Using MACE-MPA-0 in MACE 0.3.16, we vary the biaxial strain in the (001) plane for Fe2Ni2Pt (Cm) until its mean nearest-neighbour distance comes to 2.5073 Å, within 0.0006 Å. The set of possible settings is limited to -1.5, 0, +1.5 and +3 %.

We start at +1.5 % and obtain 2.5140 Å. Too high so far, and with one point the direction is unknown. The run at 0 % gives 2.5180 Å.

A linear estimate from the last two runs puts the target near +4.0 %. We run at +3 %, the closest setting available, and get 2.5070 Å. This meets the target of 2.5073 Å within the tolerance, so no further runs are needed. In total the search took three runs.